## The biaxial strain in the (0001) plane at which Sc2Al3In2N7 (R3m) has the wanted minimum direct gap

The question is which biaxial strain in the (0001) plane gives Sc2Al3In2N7 (R3m) a minimum direct gap of 1.960 eV, to within 0.010 eV. I answered it with r2SCAN calculations in VASP 6.6.1. Runs are only available at -3, -2, -1 and 0 %.

I started at -1 % and got 1.872 eV. That is too low, and one run doesn't tell which way to go, so I tried -3 %: 1.680 eV.

A linear estimate from the last two runs points to about -0.1 %, so I ran the nearest setting, 0 %: 1.956 eV. That meets the target of 1.960 eV within the tolerance, so no further runs are needed.